Among 11 crystals that contain caesium, we look for one with a mean nearest-neighbour distance of 3.0378 Å, within 0.0200 Å. We calculate candidates one by one with PET-OMAD-S in UPET.

Our starting point is the mean atomic mass of each candidate, listed below.

```
candidate     structure  mean atomic mass (u)
CsSnICl2         P4/mmm                    90
Cs2GeCl6          Fm-3m                    61
Cs2Zr2Au2PN3       Fmm2                    92
Cs2GaTlCl6       P4/mmm                    75
Cs3Sb             Fm-3m                   130
Cs2PbI5Br          I4mm                   132
Cs2CdPbCl6        Fm-3m                    80
Cs2HF            P4/mmm                    71
Cs2CdSnCl6       P4/mmm                    71
CsCdIBr2         P4/mmm                   106
CsKMgS2           P-4m2                    52
```

Earlier results for crystals that contain caesium show that those with a higher mean atomic mass mostly have a larger mean nearest-neighbour distance. We use this to guide the choice.

For Cs2GeCl6, our first candidate, the mean nearest-neighbour distance is 2.6012 Å. Since the value lies below the target, we move to a higher mean atomic mass and take Cs2Zr2Au2PN3, at 92 u. It yields 2.2471 Å. Cs2Zr2Au2PN3 goes the wrong way. The rule of thumb fails here, and other factors besides the mean atomic mass matter. We need a higher value, so we choose Cs2PbI5Br, with a higher mean atomic mass of 132 u. Its result is 3.1661 Å. Joining the last two results with a straight line, we expect the target near a mean atomic mass of 126 u. The nearest candidate left is Cs3Sb, with 130 u. It yields 3.9043 Å. Against the rule of thumb, Cs3Sb leaves us further from the target, which shows the limits of the mean atomic mass as a guide. Since the value lies above the target, we move to a lower mean atomic mass and take CsCdIBr2, at 106 u. It yields 3.0194 Å. So this is the crystal we want. The search takes five runs in total.